### Pressure required for a target volume per atom in Mg2Ge (antifluorite)

The aim is to find the pressure at which the volume per atom of Mg2Ge (antifluorite) reaches 21.293 Å³, within 0.040 Å³. This is determined from r2SCAN calculations in VASP 6.6.1. The available settings are limited to 0, 0.5, 1 and 1.5 GPa.

The initial run is at 0 GPa. It gives 21.375 Å³.

The next run uses 0.5 GPa and gives 21.172 Å³. It was chosen because the value so far is too high and pressure lowers the volume per atom.

The target of 21.293 Å³ lies between the results for the neighbouring settings 0 GPa and 0.5 GPa. Neither result is within the tolerance, so the search ends without a match. The closest is 0 GPa at 21.375 Å³, and linear interpolation places the target near 0.20 GPa.